Problem: at which share of S replaced by Se does the Young's modulus of CdS (rock salt) reach 71.64 GPa, to within 0.60 GPa? This is answered by calculations with MACE-MPA-0 in MACE 0.3.16. The runs are restricted to 0, 25, 50, 75 and 100 %, and no other settings are available.

At 100 % the result is 68.32 GPa. Since the first run was already at an end of the range and came out too low, all remaining settings lie on one side. 50 % is next and gives 75.93 GPa. Linearly, the target would lie at about 78 %. The closest setting available is 75 %. It gives 71.94 GPa. That lies within the tolerance, and the search is complete after three runs.